We search 14 crystals that contain aluminium for a Debye temperature of 219.1 K, allowing a tolerance of 20.0 K. Each candidate is treated individually with MACE at the MACE-MPA-0 level.

The following table gives the volume per atom of the candidates, taken from previous calculations.

| candidate | structure | volume per atom (Å³) |
|---|---|---|
| AlNO4 | P3_221 | 10.3 |
| Al8Co2NiPt | P422 | 14.5 |
| Al4In2As3N3 | Cm | 17.8 |
| AlFe2Cu | Pmmm | 12.2 |
| Al2SnO5 | Cmcm | 11.3 |
| YSc2AlN4 | P4/mmm | 11.9 |
| AlW2 | Fmmm | 15.4 |
| Sc2Al5InO12 | R3 | 9.9 |
| TaAlCoRu | P4mm | 14.0 |
| MnAlIn2O6 | P-3m1 | 11.7 |
| AlCoCu | P3m1 | 12.2 |
| Al4CoNiPt2 | Pm | 13.5 |
| Zn2AlCuTe4 | I-42m | 29.1 |
| ZnAlCo | half-Heusler | 15.0 |

The choice of the next candidate is informed by earlier results for crystals that contain aluminium, in which the Debye temperature tends to be lower where the volume per atom is larger.

Calculation of the Debye temperature of AlFe2Cu, the first candidate, gives 418.8 K. The value lies above the target. The next candidate, Al4In2As3N3, has a larger volume per atom of 17.8 Å³ and gives 351.1 K. Drawing a straight line through the last two points, the target corresponds to a volume per atom near 28.7 Å³. Of those left, Zn2AlCuTe4 is closest at 29.1 Å³, and its result is 216.5 K. After three runs, Zn2AlCuTe4 is found to meet the target, with 216.5 K.